The task is to find the biaxial strain in the (0001) plane at which GaAlAs2 (R3m) has a minimum direct gap of 0.292 eV, to within 0.020 eV. The calculations use PW91 in GPAW 26.7.0. The calculations can be set up for the following settings and no others: -1, 0, +1 and +2 %.

We start at 0 % and obtain 0.662 eV. Too high, but a single point does not tell the direction. The second run, at -1 %, gives 0.753 eV. The result moved away from the target, so we switch to +2 % on the other side and get 0.290 eV. This falls within the tolerance. The search is complete after three runs.